### Crystals that contain silver: search for a set basal-plane phonon-limited resistivity at 300 K

This search looked for a crystal among 12 crystals that contain silver whose basal-plane phonon-limited resistivity at 300 K came to 14.0 μΩ cm within 0.9 μΩ cm, calculating each candidate in turn with r2SCAN in the unnamed plane-wave code. Before the search, the Drude plasma energy of each candidate was known from earlier calculations. The values were these.

```
candidate  structure  Drude plasma energy (eV)
GaAg         WC type                     7.817
Zr2Ag         I4/mmm                     3.878
TiAl2Ag        P-6m2                     3.846
AlCu2Ag         P4mm                     8.215
CuAgSn          R-3m                     6.407
AgPt5         P4/mmm                     6.084
CaAg2Ge2      I4/mmm                     5.393
SrCuAgGe2      I-4m2                     5.586
AlAg            P3m1                     6.625
SrAgO2        P4/mmm                     4.527
LiAg         WC type                     7.747
Ag2O       CdI2 type                     4.574
```

Earlier results for crystals that contain silver had shown that those with a higher Drude plasma energy mostly had a lower basal-plane phonon-limited resistivity at 300 K. This guided the choice of candidates. The first candidate, Zr2Ag, gave a basal-plane phonon-limited resistivity at 300 K of 28.0 μΩ cm. Since the value was above the target, the search moved to a higher Drude plasma energy with AgPt5, at 6.084 eV, which gave 13.9 μΩ cm. The result matched the target of 14.0 μΩ cm within the tolerance, so this crystal was the one sought.